Which of 10 crystals that contain rubidium has an effective electron mass of 0.387 mₑ, within 0.009 mₑ? Calculations in SIESTA 5.4.2 with LDA answer this, one candidate after another. The following table lists the minimum direct gap of the candidates. Each value is taken from earlier calculations.

| candidate | structure | minimum direct gap (eV) |
|---|---|---|
| Rb2NbSbO6 | Fm-3m | 1.76 |
| RbBiS2 | R-3m | 1.62 |
| RbH | rock salt | 2.42 |
| RbInS2 | I-42d | 1.78 |
| Rb2PdC2 | P-3m1 | 1.61 |
| Rb3TaNb2O9 | Cm | 2.19 |
| RbNaPb2Br6 | P4/mmm | 1.24 |
| Rb2Zn3TeN2 | P6/mmm | 0.83 |
| RbInTe2 | I4/mcm | 1.17 |
| RbMgBO3 | P6_3/mmc | 4.26 |

Among crystals that contain rubidium, a larger minimum direct gap mostly goes with a larger effective electron mass. Earlier results show this. We use it to choose the next candidate. Rb2Zn3TeN2 is the first candidate. It gives an effective electron mass of 0.199 mₑ. Since the result is too low, the next candidate has a larger minimum direct gap. It is RbH, whose minimum direct gap is 2.42 eV. The calculation gives 0.393 mₑ. The value meets the target of 0.387 mₑ. The search ends with this crystal.